SIESTA 5.4.2 calculations with WC guide the search. The target is a strain normal to the plane of 1.11 % for NiPdSi2 (P2_1/m), within 0.10 %. We vary the biaxial strain in the (001) plane. We can run the calculation only at -1.5, -0.75, +0.75 and +1.5 %.

The search starts at +0.75 %, with a result of −0.59 %.

Here a crystal that is stretched in a plane usually gets thinner across it. Our result is too low, so −1.5 % is the sensible next step. It yields 1.13 %. This lies within the tolerance of the target, so the search ends.